**SnSe (rock salt): determination of the share of Se replaced by S that yields a specified maximum zone-centre vibration frequency**

At which share of Se replaced by S does SnSe (rock salt) attain a maximum zone-centre vibration frequency of 96 cm⁻¹, within 1 cm⁻¹? The question was addressed by a series of PBEsol calculations in VASP. The runs are restricted to the settings 0, 25, 50, 75 and 100 %.

The first setting tested was 50 %, giving 104 cm⁻¹. Being above the target, this value calls for a second run to show which way to go. At 25 %, 96 cm⁻¹ was obtained. With this result inside the tolerance, the search was concluded after two runs.